At which pressure does the mean nearest-neighbour distance of SnS (rock salt) equal 2.8796 Å, within 0.0030 Å? r2SCAN calculations in GPAW are used to answer this. Runs are available at 0, 1.5, 3 and 4.5 GPa and at no intermediate or further settings.

Starting at 0 GPa, the calculated value is 2.9021 Å. The result so far is too high. Since pressure usually brings the atoms closer together, the next run used 3 GPa, which gave 2.8576 Å. From the last two runs, a linear estimate gives roughly 1.5 GPa. The next run is therefore at 1.5 GPa, the nearest possible setting, and gives 2.8787 Å. The result is within the tolerance, which ends the search. In total, three runs were needed.